Here the question is which of 11 crystals that contain zinc gives a formation energy of -1.168 eV/atom. A deviation of 0.070 eV/atom is allowed. The formation energy is calculated candidate by candidate, using PBE in the unnamed code. The volume per atom of every candidate is known from earlier calculations. Here they are.

```
candidate    structure  volume per atom (Å³)
CsLaZnTe3         Cmcm                40.535
Zn3Cd4HgSe8         Cm                27.356
Zn5CuO6             Cm                12.259
ScZn2SbO6        Fm-3m                12.651
ZnCdAs4           F222                24.114
ScZn4InO7     P6_3/mmc                12.784
Zn2CdSb2P4       P-42m                25.052
ZnCd5SeS5         P3m1                25.632
Mg3Zn4CdO8          Pm                12.768
ZnHgTeSe          P3m1                29.995
K4ZnP2            R-3m                34.922
```

For crystals that contain zinc, earlier results link two properties. When the volume per atom is larger, the formation energy is mostly higher. The search follows this trend.

Start with ZnCdAs4. The calculation gives -0.090 eV/atom. Too high. The next candidate needs a smaller volume per atom. That is Zn5CuO6, at 12.259 Å³. Its result is -1.223 eV/atom. The value lies within the tolerance. The crystal we wanted has been found.